This record asks which of 11 crystals of space group C2/m has a longitudinal speed of sound of 6.1 km/s, to within 0.2 km/s. The longitudinal speed of sound is calculated for one candidate at a time with SevenNet-0 in SevenNet.

The mean atomic mass of each candidate is already known and is listed below.

| candidate | mean atomic mass (u) |
|---|---|
| Mg5HgO6 | 34.84 |
| Sc2AlCu3O6 | 33.63 |
| ScAl3Ga2N6 | 29.12 |
| CaCu2Sn2 | 80.92 |
| Ni2PtRh2Ru | 103.23 |
| YSc6InN8 | 36.59 |
| GaWS4 | 63.63 |
| Sc7AlN8 | 28.36 |
| Cs2CuAuO2 | 93.06 |
| Sc6AlInN8 | 32.72 |
| Ta3Nb2C5 | 78.87 |

The choice was guided by earlier results for crystals of space group C2/m: where the mean atomic mass is higher, the longitudinal speed of sound is mostly lower.

First candidate: CaCu2Sn2, 3.5 km/s.

As the result falls short of the target, the next candidate has a lower mean atomic mass. YSc6InN8 (36.59 u) yields 8.1 km/s.

Taking the last two results as points on a straight line places the target at a mean atomic mass near 55.86 u. With 63.63 u, GaWS4 is the nearest remaining candidate. It gives 4.4 km/s.

The search ended without a match. On the results gathered and the rule that guided the search, the wanted crystal should have a mean atomic mass between 36.59 u and 63.63 u, but none of the untried candidates falls in that range. The closest result was that of GaWS4, at 4.4 km/s.